Dependence of the volume per atom of AlNiCu (Cm) on strain along [001] under uniaxial stress

Calculations with MACE-MPA-0 in MACE 0.3.16 are used to find the strain along [001] under uniaxial stress that gives AlNiCu (Cm) a volume per atom of 12.178 Å³, with a tolerance of 0.006 Å³. Runs are available at -2.4, -1.2, 0 and +1.2 % and at no intermediate or further settings.

At +1.2 %, the first calculation gives 12.302 Å³.

Because stretching a crystal usually gives it more volume, a value that is too high indicates which side to search. The next setting was 0 %, and the result was 12.269 Å³.

A straight line through the last two runs reaches the target at about -3.3 %. The nearest available setting is -2.4 %, which gives 12.179 Å³.

This meets the target within the tolerance. The search stops here, with three runs made in total.